Calculations with PBEsol in VASP 6.6.1 are used to find the share of Zn replaced by Cd that brings the density of ZnO (zinc blende) to 6.268 g/cm³ within 0.040 g/cm³. Only the following settings can be evaluated: 0, 25, 50, 75 and 100 %.

The first run, at 75 %, gives 6.434 g/cm³. Since the result exceeds the target and the direction is not yet known, a further run is made at 25 %, giving 6.021 g/cm³. The linear estimate based on the last two runs is approximately 55 %. The closest setting that can be used is 50 %, and it yields 6.268 g/cm³. This satisfies the tolerance, and the search is concluded.

All runs discussed in the preceding text are summarized in the table below, in order of execution.

| share replaced (%) | density (g/cm³) |
|---|---|
| 75 | 6.434 |
| 25 | 6.021 |
| 50 | 6.268 |